## Pressure required for a specified volume per atom in Ge2SnAs (Pmm2)

This memo records a search for the pressure at which Ge2SnAs (Pmm2) has a volume per atom of 20.374 Å³, within 0.090 Å³, using PBEsol in VASP. The accessible settings are limited to 0, 2, 4 and 8 GPa.

Run 1 at 8 GPa: 19.104 Å³.

Status: too low. Because pressure lowers the volume per atom, the search moves to 4 GPa, which yields 19.888 Å³.

Drawing a straight line through the last two points puts the target near 1.5 GPa. The run at 2 GPa, the closest available setting, gives 20.349 Å³.

The target of 20.374 Å³ is met within tolerance, and the search stops here.